**Finding the share of Ga replaced by Al that gives Ga2AsP (P3m1) the wanted density**

The question here is what share of Ga replaced by Al brings the density of Ga2AsP (P3m1) to 4.37 g/cm³, to within 0.10 g/cm³. Calculations with SevenNet-0 in SevenNet answer it. The runs are limited to the following settings: 0, 33.3, 50, 83.3 and 100 %.

At 83.3 % the result is 3.26 g/cm³. Below target. To see which way to go, the next run is at 100 %, with 3.00 g/cm³. A straight line through the last two runs reaches the target at about 12 %. The nearest available setting is 0 %, which gives 4.59 g/cm³. The results at 0 % and 83.3 % bracket the target. The run at 50 %, which lies between them, gives 3.78 g/cm³. Target is somewhere between 0 % and 50 %. Next run at 33.3 %: 4.05 g/cm³. Between 0 % and 33.3 % there is no other setting, and the target of 4.37 g/cm³ sits between their results. Neither is within the tolerance. The nearer one is 0 %, giving 4.59 g/cm³. Drawing a straight line between the two gives about 14 % for the target.